Finding the share of S replaced by Te that gives NbWS4 (single layer) a wanted lattice parameter b

For NbWS4 (single layer) I look for the share of S replaced by Te that brings the lattice parameter b to 6.029 Å within 0.030 Å. The runs are PBEsol calculations done in Quantum ESPRESSO 7.5. The available settings are limited to 0, 25, 50, 75 and 100 %. No other settings can be run.

The first run, at 25 %, gives 5.754 Å. Too low. To find the direction I need a second point, and at 0 % I obtain 5.612 Å. A linear estimate from the last two runs puts the target near 73 %. I run at 75 %, the closest available setting, and get 6.037 Å. This result lies close enough to 6.029 Å, and the search ends after three runs.

Below, in order of execution, are all the runs covered in this entry.

| share replaced (%) | b (Å) |
|---|---|
| 25 | 5.754 |
| 0 | 5.612 |
| 75 | 6.037 |